I tried to identify which of 12 crystals that contain boron has a bulk modulus matching 243.05 GPa within 7.00 GPa. For this I ran PET-OMat-S calculations in UPET, one candidate at a time. I started from earlier calculations of the mean nearest-neighbour distance, which I collected for all candidates in this table:

```
candidate  structure  mean nearest-neighbour distance (Å)
FePtB2        Pmc2_1                                1.989
Fe2CoNiB4       Pmm2                                1.964
B6PN5             R3                                1.616
MnCoB2          Amm2                                1.980
LaMo2B2       I4/mmm                                2.458
CoRuB           Fmmm                                2.229
FeCo2SnB      P4/mmm                                2.094
AlBSbP          Pmm2                                2.193
B5Sb3As2        Imm2                                2.154
Ti12Si4BC      P-62m                                2.481
AlGa2B3N6       P3m1                                1.687
BPC2          P222_1                                1.713
```

My choice was guided by a trend in earlier results for crystals that contain boron: those with a larger mean nearest-neighbour distance mostly have a lower bulk modulus. The search started with FePtB2, whose bulk modulus turned out to be 209.40 GPa. Because the result was too low, I looked for a smaller mean nearest-neighbour distance and chose Fe2CoNiB4 at 1.964 Å. I got 270.19 GPa. Because the result was too high, I looked for a larger mean nearest-neighbour distance and chose MnCoB2 at 1.980 Å. I got 246.43 GPa. So this is the crystal I was searching for, and I stopped at this point.